Finding the pressure that gives Sc2AlP3 (P-6m2) a target density

We want the density of Sc2AlP3 (P-6m2) to come to 3.551 g/cm³, give or take 0.010 g/cm³, and we look for the pressure that does this. Each run is a PBEsol calculation in VASP. We can only run the calculation at the following settings: 0, 2.5, 5 and 10 GPa.

We start at 0 GPa and obtain 3.260 g/cm³. The value so far is too low. Since pressure raises the density, the next run uses 5 GPa, which gives 3.412 g/cm³. The linear estimate from the two latest results is about 9.6 GPa. The closest setting to that is 10 GPa, which gives 3.548 g/cm³. Since this lies within the tolerance, we stop here.